At which share of Si replaced by Sn does the lattice parameter a of Si3Ge3N8 (C2) come to 9.6185 Å, within 0.0300 Å? This is determined with PBEsol in GPAW 26.7.0. Computations were restricted to 0, 33.3, 66.7 and 100 %.

Starting at 66.7 %, the result is 9.9307 Å.

This exceeds the target, and a single point does not show which way to move. A run at 33.3 % gives 9.6343 Å. This is within tolerance of the target, and the search ends.